**Determination of the biaxial strain in the (111) plane at which MgTe2 (Pa-3) attains a prescribed volume per atom**

The following question is considered: at which biaxial strain in the (111) plane is a volume per atom of 30.97 Å³ obtained for MgTe2 (Pa-3), within 0.08 Å³? It is answered by calculations with MACE-MPA-0 in MACE. The settings open to calculation are restricted to -1.5, 0, +1.5 and +3 %.

The first run, at 0 %, gives 29.96 Å³.

Because the current result is too low and stretching a crystal usually gives it more volume, the search proceeds to +3 %. The value found there is 30.98 Å³.

This is within the tolerance, and the search ends.

By interpolation between the calculated points, exactly 30.97 Å³ would be obtained at about +2.97 %.